# Finding the right pressure for the mean nearest-neighbour distance of Sc2AlP3 (P-6m2)

You wanted to know what pressure brings the mean nearest-neighbour distance of Sc2AlP3 (P-6m2) to 2.542 Å, give or take 0.004 Å. I ran PBEsol calculations in GPAW 26.7.0 to find out. I should mention that I'm limited to 0, 2.5, 5, 7.5 and 10 GPa, and runs at any other setting aren't possible.

Starting at 0 GPa, I obtained 2.600 Å. Because pressure usually brings the atoms closer together, a value that is too high tells you which side of the range to search. I therefore went to 5 GPa and got 2.560 Å. Going by a straight line through the two most recent runs, the target should lie near 7.3 GPa. I used the nearest available setting, 7.5 GPa, which gave 2.543 Å. That falls within the tolerance, so no further runs were needed.